## Searching among crystals that contain calcium for a wanted bulk modulus

Which of 8 crystals that contain calcium has a bulk modulus of 63.30 GPa, within 4.00 GPa? We calculate the bulk modulus one candidate at a time with PET-OMAD-S in UPET 0.3.1. From earlier calculations, the mean nearest-neighbour distance of each candidate is already known:

| candidate | mean nearest-neighbour distance (Å) |
|---|---|
| SrCa7 (P-6m2) | 3.876 |
| CaCu2Si2 (Fmmm) | 2.508 |
| CaMg10Cd (P6/mmm) | 3.058 |
| CaRh2P2 (I4/mmm) | 2.448 |
| CaMg2BiN (P4/mmm) | 2.435 |
| CaLi4LaGe4 (C2/m) | 2.660 |
| Ca2PCl (R-3m) | 2.847 |
| CaWO3 (cubic perovskite) | 2.131 |

Earlier results for crystals that contain calcium show that those with a larger mean nearest-neighbour distance mostly have a lower bulk modulus. We use this to guide the choice.

Candidate one: Ca2PCl. Result: 37.07 GPa. That's too low, so next is a crystal with a smaller mean nearest-neighbour distance: CaLi4LaGe4, at 2.660 Å. It gives 41.04 GPa. The result is below the target, which points to a crystal with a smaller mean nearest-neighbour distance. For CaRh2P2, with a mean nearest-neighbour distance of 2.448 Å, the value obtained is 140.18 GPa. Drawing a straight line through the two latest results gives a mean nearest-neighbour distance of about 2.612 Å. We take CaCu2Si2, at 2.508 Å the closest of those left, and get 95.83 GPa. The search ends here without a match. Going by the results so far and the rule that guided the search, the crystal we want should have a mean nearest-neighbour distance between 2.508 Å and 2.660 Å, but none of the untried candidates falls in that range. The closest result came from CaLi4LaGe4, at 41.04 GPa.